Picking out one of the crystals that contain tungsten by its formation energy

Target: a formation energy of −0.493 eV/atom, within 0.030 eV/atom, among 11 crystals that contain tungsten. Each candidate is calculated separately with PET-OMAD-S in UPET 0.3.1.

Here is the known mean atomic mass for every candidate:

```
candidate	structure	mean atomic mass (u)
Ti2WN3	I4/mmm	54
AlW2	Fmmm	132
HfWCN	P31m	97
VW3Si4	Pmm2	89
NbWSi2Ge2	Amm2	80
WMo3	Fm-3m	118
TiWSi2	P-6m2	72
TiW2SnS8	C2/m	66
W2SiC	R-3m	102
PtRuW2	Pmm2	166
TaW3C4	Pm-3m	98
```

Earlier results for crystals that contain tungsten show that those with a higher mean atomic mass mostly have a higher formation energy as well. That guides which candidate to try. I started with WMo3, which gives a formation energy of −0.003 eV/atom. The result is above the target, so the next candidate should have a lower mean atomic mass. NbWSi2Ge2 has 80 u and comes out at −0.335 eV/atom. The last two results, joined by a straight line, point to a mean atomic mass of about 62 u. Among the candidates left, TiW2SnS8 is nearest, with 66 u, and gives −0.711 eV/atom. A linear estimate from the two most recent results suggests a mean atomic mass of approximately 74 u. The nearest remaining candidate is TiWSi2, with 72 u, which yields −0.351 eV/atom. Nothing found after four runs. The goal was −0.493 eV/atom, and the results point to a mean atomic mass somewhere between 66 u and 72 u. No candidate left to try sits in that range. The nearest value came from TiWSi2, with −0.351 eV/atom.